Here we search for the share of Sr replaced by Ba at which the density of SrCuO2 (Cmcm) equals 5.296 g/cm³ to within 0.030 g/cm³, using MACE-MPA-0 in MACE. Calculations are only available at the following settings: 0, 25, 50, 75 and 100 %.

At 75 %, the first run gives 5.558 g/cm³. This is above the target, and one point is not enough to show which way to move. A second run at 25 % gives 5.280 g/cm³. With that, the result is within the tolerance and the search is done.